Finding a crystal with a given Fermi velocity among crystals that contain molybdenum

The task is to find, among 9 crystals that contain molybdenum, one with a Fermi velocity of 3.2 ×10⁵ m/s, within 0.1 ×10⁵ m/s. Candidates are calculated one after another with r2SCAN in GPAW. The atomic positions and cell shapes had already been relaxed with LDA, not with the method used for these calculations. The table gives the known mean atomic mass of every candidate.

```
candidate     structure  mean atomic mass (u)
TiMo               Cmme                 71.91
TiMo               Cmmm                 71.91
IrMo            WC type                144.09
Ta3Mo            P4/mmm                159.70
TiAlMo2         Heusler                 66.69
TiMo          CsCl type                 71.91
AgMo            WC type                101.91
NiMoSi     half-Heusler                 60.91
TiMo               R-3m                 71.91
```

Among crystals that contain molybdenum, a higher mean atomic mass has mostly gone with a higher Fermi velocity in earlier results. This guides which candidate to try next.

1. First, AgMo is calculated, with a result of 6.3 ×10⁵ m/s.
2. The result lies above the target, so we pick NiMoSi, whose mean atomic mass of 60.91 u is lower. Its result is 2.0 ×10⁵ m/s.
3. The result lies below the target, so we pick TiMo (Cmme), whose mean atomic mass of 71.91 u is higher. Its result is 3.2 ×10⁵ m/s.

This crystal meets the target within the tolerance, and no further candidates need to be checked.